# Search over biaxial strain in the (0001) plane for a target mean nearest-neighbour distance of AlRuBi2O6 (R-3)

Calculations with PBEsol in VASP were used to find at which biaxial strain in the (0001) plane the mean nearest-neighbour distance of AlRuBi2O6 (R-3) came to 2.032 Å, within 0.001 Å. The settings open to the runs were limited to 0, +0.5, +1 and +1.5 %.

At 0 %, the first result was 2.021 Å. The value so far was too low. Since stretching a crystal usually moves its atoms apart, the next run used +0.5 %, which gave 2.026 Å. A straight line through the last two runs reached the target at about +1.10 %. The nearest available setting was +1 %, which gave 2.032 Å. This met the target within the tolerance. In all, three runs were made.

The following table records every run described above, in order of execution.

| strain (%) | mean nearest-neighbour distance (Å) |
|---|---|
| 0 | 2.021 |
| 0.5 | 2.026 |
| 1 | 2.032 |